For GaAlP2 (P-4m2), the strain along [001] under uniaxial stress that gives a band gap of 1.42 eV within 0.01 eV is determined with PBEsol, using VASP. Runs are possible only at the following settings: -0.75, 0, +0.75 and +1.5 %.

A first run is made at 0 % and gives 1.46 eV. A second run at +0.75 % is needed, because the first value is too high and one run gives no direction. It yields 1.42 eV. The tolerance is met, and the search is concluded after two runs.